Finding a crystal of the required volume per atom among crystals of two elements

Which of these 10 crystals of two elements comes to a volume per atom of 18.8 Å³ within 0.9 Å³? Candidates are taken one at a time, with r2SCAN calculations in VASP.

The mean atomic mass of every candidate is already known and is listed below.

| candidate | structure | mean atomic mass (u) |
|---|---|---|
| Nb3Sn | Pm-3n | 99.36 |
| CuSb | zinc blende | 92.65 |
| Ta2W | P6/mmm | 181.91 |
| InSb2 | rutile | 119.45 |
| AuSn | NiAs type | 157.84 |
| CuO | wurtzite | 39.77 |
| PbO | P4/nmm | 111.60 |
| Mo2Br | cubic Laves | 90.60 |
| Ga2O3 | C2/m | 37.49 |
| CsI | CsCl type | 129.91 |

For crystals of two elements, earlier data show a larger volume per atom mostly accompanying a higher mean atomic mass. That trend informs which candidate comes next.

A first run on CuSb returns a volume per atom of 24.4 Å³. As the result is above the target, the next candidate should have a lower mean atomic mass. Mo2Br, at 90.60 u, comes out at 18.4 Å³. That is the one. Two runs in all.